Using GPAW with r2SCAN, we search for the pressure at which Sc2AlP3 (P-6m2) has a change in volume per atom of -8.20 %, to within 0.30 %. Runs can be done at 2.5, 5, 7.5 and 10 GPa, but not at any setting in between or beyond.

Our starting point is 2.5 GPa, which gives -2.35 %. The first run used the setting at one end of the range, and its value came out too high. That leaves only settings on one side, so the next run uses 5 GPa. It gives -4.45 %.

A straight line through the last two runs reaches the target at about 9.5 GPa. The nearest available setting is 10 GPa, which gives -8.11 %. This result is close enough, so no further runs are needed.